Goal: find the biaxial strain in the (010) plane at which AlGa5As3P3 (Pm) has a volume per atom of 23.246 Å³ within 0.060 Å³, using GFN1-xTB calculations in tblite. Sampling is restricted to 0, +1.2, +2.4 and +3.6 %, with nothing in between.

With 0 % as the starting point, the value is 22.891 Å³.

It is known that stretching a crystal usually gives it more volume. With the current value too low, that points to +2.4 %, and the run there gives 23.673 Å³.

Drawing a straight line through the last two points puts the target near +1.1 %, so +1.2 % comes next and gives 23.270 Å³.

The target of 23.246 Å³ is met within the tolerance, and the search is complete after three runs.